The question is at which strain along [111] under uniaxial stress the transverse strain of BP (zinc blende) reaches -0.133 %, within 0.010 %. We answer it with PET-OMAD-S calculations in UPET 0.3.1. The available runs are at -1, -0.5, +0.5 and +1 % only.

At -1 % the result is 0.128 %.

The current value is too high, and a crystal that is stretched in one direction usually shrinks across it. So the next run uses +0.5 %. The result is -0.068 %.

A linear estimate through the last two runs points to about +1.00 %. We run the nearest setting, +1 %, and obtain -0.130 %.

This is close enough to -0.133 %, within the tolerance. The search ends after three runs.

The table below lists every run described above, in the order they were made.

| strain (%) | transverse strain (%) |
|---|---|
| -1 | 0.128 |
| 0.5 | -0.068 |
| 1 | -0.130 |